The task is to find the pressure at which BaAlGeH (P3m1) has a lattice parameter c of 5.05 Å, within 0.02 Å, using PET-MAD-S 1.6 in UPET 0.3.1. Calculations are available only at the following settings: 0, 2, 4 and 8 GPa.

A first run is made at 0 GPa. It gives 5.25 Å.
The value so far is too high. Since pressure usually shortens the lattice parameters, the next run uses 4 GPa, which gives 5.04 Å.
With this value inside the tolerance, the search is complete after two runs.